### Searching crystals of space group P4/nmm for a target maximum atomic spin moment

The aim is to find, among 12 crystals of space group P4/nmm, a crystal whose maximum atomic spin moment comes to 2.1 μB within 0.3 μB. The maximum atomic spin moment of one candidate at a time is calculated with PBE in the unnamed plane-wave code. Earlier calculations give the mean nearest-neighbour distance of each candidate, and these values are listed in the following table.

| candidate | mean nearest-neighbour distance (Å) |
|---|---|
| YTiSi | 2.7910 |
| NdSbTe | 3.1693 |
| ErCuAs2 | 2.6859 |
| NaEuInHg | 3.3058 |
| TmCuAs2 | 2.6851 |
| BaSrTiRuO6 | 2.1435 |
| SmSbTe | 3.1627 |
| FeAuSeO | 2.3917 |
| LiLaVO4 | 2.0246 |
| GdCuAs2 | 2.6947 |
| LiTiPbH6 | 1.8988 |
| NdHS | 2.5490 |

Among crystals of space group P4/nmm, earlier results indicate that a larger mean nearest-neighbour distance mostly goes with a larger maximum atomic spin moment, so the search was steered by the mean nearest-neighbour distance of each candidate.

The first candidate is GdCuAs2, which gives 6.9 μB. To bring the value down, the search turns to LiTiPbH6, which has a smaller mean nearest-neighbour distance of 1.8988 Å. Its result is 0.5 μB. Drawing a straight line through the two most recent results places the target near a mean nearest-neighbour distance of 2.0978 Å. The nearest remaining candidate is BaSrTiRuO6 (2.1435 Å), which yields 0.6 μB. The result is too low. A crystal with a larger mean nearest-neighbour distance is chosen next, namely FeAuSeO, with 2.3917 Å, and the calculation gives 3.2 μB. The search ended after four runs without a match. Taken together, the results so far and the rule that guided the search point to a crystal with a mean nearest-neighbour distance between 2.1435 Å and 2.3917 Å, but none of the untried candidates falls in that range. The closest result was that of FeAuSeO, at 3.2 μB.